The target is a mean nearest-neighbour distance of 2.59 Å, with a tolerance of 0.03 Å. There are 11 crystals of space group P6/mmm to choose from. We calculate them one at a time, with PBE in VASP. We already know the mean atomic mass of each candidate. They are shown in the table below.

```
candidate,mean atomic mass (u)
CaZrPd6Si4,74
TiC2,24
LuMn6Sn6,94
Ni6MoSi6,47
LuB2,66
AlB2,16
NaW3O9,55
SrGa2,76
YSi2,48
ZrRu3B2,69
NbFe6Ge6,66
```

Here is a useful pattern from earlier results. Among crystals of space group P6/mmm, the mean nearest-neighbour distance is mostly larger when the mean atomic mass is higher. This guides the search.

The first candidate is NbFe6Ge6. Its mean nearest-neighbour distance comes out as 2.52 Å. The target is higher than this. We move to a crystal with a higher mean atomic mass. That is ZrRu3B2, at 69 u. The result is 2.30 Å. This step did not help. The result for ZrRu3B2 went the wrong way. The mean atomic mass is only a rough guide. So we keep searching. Since the value is too low, a candidate with a higher mean atomic mass is chosen next. This is LuMn6Sn6, whose mean atomic mass is 94 u, and its result is 2.76 Å. By a straight line through the last two points, the target lies near 85 u in mean atomic mass. SrGa2 (76 u) is nearest and gives 2.84 Å. With SrGa2, we got further from the target. The rule of thumb did not work here. Other things besides the mean atomic mass matter. The search goes on. We are above the target and go to a lower mean atomic mass: the calculation for CaZrPd6Si4, with a mean atomic mass of 74 u, yields 2.60 Å. This crystal is the one we wanted. The search ends after five runs.